Sought: the shear strain between [11-20] and [0001] that gives BaSi2 (CdI2 type) a minimum optical phonon frequency of 132.1 cm⁻¹ ± 0.8 cm⁻¹. Method: MACE-MPA-0. Program: MACE 0.3.16. Calculations are available only at 0, +1.5, +3 and +4.5 %.

The search begins at +1.5 % with a result of 126.5 cm⁻¹.

The result lies below the target. To find out which way the value moves, a run at +3 % is made, giving 120.7 cm⁻¹.

A straight line through the last two runs reaches the target at about +0.1 %. The nearest available setting is 0 %, which gives 131.7 cm⁻¹.

This meets the target: at 0 %, the value is 131.7 cm⁻¹. The search took three runs.